## The band gap of crystals of three elements: locating a target value

The question to be answered is which of 14 crystals of three elements has a band gap of 4.4 eV, within 0.1 eV. The band gap is calculated for one candidate at a time with WC in GPAW 26.7.0. All structures used here had been relaxed beforehand, with PBEsol. Values of mean atomic mass, already available for all candidates, are listed here.

| candidate | mean atomic mass (u) |
|---|---|
| Ge5Sn2Pb3 (C2) | 122.22 |
| TiMnO3 (R3c) | 30.16 |
| Tl3AsSe3 (R3m) | 132.14 |
| VMoC (R3m) | 52.97 |
| SrZn2P2 (P-3m1) | 56.07 |
| Cd2Os2O7 (Fd-3m) | 65.21 |
| FeNi2Te4 (spinel) | 97.66 |
| SiGeO4 (P6_3) | 27.45 |
| Fe3Ni2Pt (Cmmm) | 80.00 |
| GeSe4C (C2/m) | 66.75 |
| ScInO3 (P6_3/mmc) | 41.55 |
| Sn2OF2 (P4_2/nmc) | 58.28 |
| Ba2PI (R-3m) | 108.13 |
| GaAlN2 (R3m) | 31.18 |

The selection is guided by earlier results for crystals of three elements, in which a higher mean atomic mass mostly accompanies a smaller band gap.

The search is begun with Ba2PI, for which 1.1 eV is obtained.

Since the result falls short of the target, the next candidate should have a lower mean atomic mass. TiMnO3 is chosen (30.16 u), and 0.8 eV is obtained.

The rule of thumb is not followed by TiMnO3, whose result lies further from the target. Factors other than the mean atomic mass must therefore play a part, and the search is continued. As the result is too low, SiGeO4 is taken next, its mean atomic mass of 27.45 u being lower. The calculation gives 4.4 eV.

The crystal sought has thus been found, after three runs.